A search is made among 11 crystals of four elements for a Debye temperature of 122 K, within 10 K. One candidate at a time is calculated, with SevenNet-0 in SevenNet.

Earlier calculations give the following values of mean nearest-neighbour distance for the candidates.

| candidate | structure | mean nearest-neighbour distance (Å) |
|---|---|---|
| NbSb2O7F | Cmmm | 1.9969 |
| GaInBi2O6 | P-6m2 | 2.1189 |
| YScInN3 | Imm2 | 2.3169 |
| Ba2LaAsO6 | Fm-3m | 2.1603 |
| ZrHf2TiSi4 | Pm | 2.5655 |
| YPbPS | P4/mmm | 2.9030 |
| MnCdSeS | Cm | 2.5087 |
| LiLuRhSb | F-43m | 2.8507 |
| RbLi2BiI6 | Fm-3m | 3.3798 |
| BaGe2PbO6 | P4/mmm | 2.1198 |
| KNaBi2O6 | R3 | 2.2245 |

The choice was guided by earlier results for crystals of four elements: where the mean nearest-neighbour distance is larger, the Debye temperature is mostly lower. First candidate: Ba2LaAsO6. Result: 404 K. The value lies above the target. A larger mean nearest-neighbour distance is therefore sought, and YPbPS, at 2.9030 Å, gives 255 K. Above target, so the next candidate has a larger mean nearest-neighbour distance: RbLi2BiI6 at 3.3798 Å, giving 116 K. This crystal meets the target. The search was completed in three runs.